# Finding the strain along [1-100] under uniaxial stress that gives ZnHgS2 (P6_3mc) the wanted volume per atom

The question was at which strain along [1-100] under uniaxial stress the volume per atom of ZnHgS2 (P6_3mc) comes to 22.71 Å³, within 0.01 Å³. I answered it by calculations with r2SCAN in VASP 6.6.1. Please keep in mind that the runs are restricted to 0, +0.75, +1.5 and +2.25 %.

The starting point was 0 %, where the result was 22.65 Å³. It is known that stretching a crystal usually gives it more volume. As the value was too low, the next run used +1.5 %, and the result was 22.77 Å³. The last two runs, joined by a straight line, suggest about +0.75 %. At +0.75 %, the nearest setting available, the result was 22.71 Å³. As this is within the tolerance, no further runs were needed. The search took three runs in total.